This search asks which biaxial strain in the (0001) plane gives YScO3 (P6_3/mmc) an effective electron mass of 0.986 mₑ, with a tolerance of 0.005 mₑ. The answer comes from a series of calculations with PBE in VASP. Only -1.5, 0, +1.5 and +3 % are available as settings for the runs, and any answer must be chosen from among them.

Our first calculation, at 0 %, yields 0.926 mₑ. The value is below the target. Since one run does not show the direction, we try -1.5 % next and get 0.894 mₑ. If we draw a straight line through the two most recent results, it meets the target near +2.8 %. We therefore run at +3 %, the closest available setting, and get 0.989 mₑ. The result lies within the tolerance, which means the search is finished. Reaching 0.986 mₑ took three runs.